### Searching crystals of three elements for a target transverse speed of sound

Which of 17 crystals of three elements has a transverse speed of sound of 1.2 km/s, within 0.1 km/s? We calculate the transverse speed of sound for one candidate at a time, with HSEsol in the unnamed code.

For each candidate, earlier calculations provide the volume per atom. We list these values below.

```json
[
  {"candidate": "Cd3PbSe4", "structure": "Pm-3m", "volume per atom (Å³)": 23.688},
  {"candidate": "SrNiBr6", "structure": "R-3m", "volume per atom (Å³)": 29.547},
  {"candidate": "Ta6AlNi", "structure": "Pm-3", "volume per atom (Å³)": 16.438},
  {"candidate": "CrMoP2", "structure": "P-3m1", "volume per atom (Å³)": 12.745},
  {"candidate": "Y3CdN", "structure": "Pm-3m", "volume per atom (Å³)": 21.871},
  {"candidate": "ZrNbC2", "structure": "P-3m1", "volume per atom (Å³)": 11.730},
  {"candidate": "Y3InO6", "structure": "R3", "volume per atom (Å³)": 13.703},
  {"candidate": "HfZn3Al3", "structure": "R-3m", "volume per atom (Å³)": 17.815},
  {"candidate": "SrNiF6", "structure": "R-3m", "volume per atom (Å³)": 11.823},
  {"candidate": "YInO3", "structure": "R3c", "volume per atom (Å³)": 13.207},
  {"candidate": "CdPb3Se4", "structure": "Pm-3m", "volume per atom (Å³)": 26.854},
  {"candidate": "InAuSn", "structure": "half-Heusler", "volume per atom (Å³)": 23.602},
  {"candidate": "Y3ZnN", "structure": "Pm-3m", "volume per atom (Å³)": 21.178},
  {"candidate": "CrMoP2", "structure": "P-6m2", "volume per atom (Å³)": 12.743},
  {"candidate": "CuPd2Sn", "structure": "P4/mmm", "volume per atom (Å³)": 14.936},
  {"candidate": "InCuSn", "structure": "half-Heusler", "volume per atom (Å³)": 20.942},
  {"candidate": "NiPd2Sn", "structure": "P4/mmm", "volume per atom (Å³)": 14.441}
]
```

We draw on earlier results for crystals of three elements. In these, a larger volume per atom mostly means a lower transverse speed of sound. That steers the choice. First we calculate Y3InO6. We get 3.4 km/s. This is too high. So we pick a crystal with a larger volume per atom: InAuSn, with 23.602 Å³. It gives 1.4 km/s. We draw a straight line through the last two points. It predicts the target near a volume per atom of 24.592 Å³. The closest remaining candidate is Cd3PbSe4 (23.688 Å³). Its result is 2.0 km/s. Against expectation, Cd3PbSe4 takes us further from the target. Other factors besides the volume per atom matter. We keep searching. We need a lower value, so we move to a larger volume per atom. CdPb3Se4 has 26.854 Å³ and gives 1.9 km/s. The result lies above the target. The next candidate needs a larger volume per atom. We take SrNiBr6 (29.547 Å³) and get 1.2 km/s. This crystal fits the target of 1.2 km/s. We end the search here.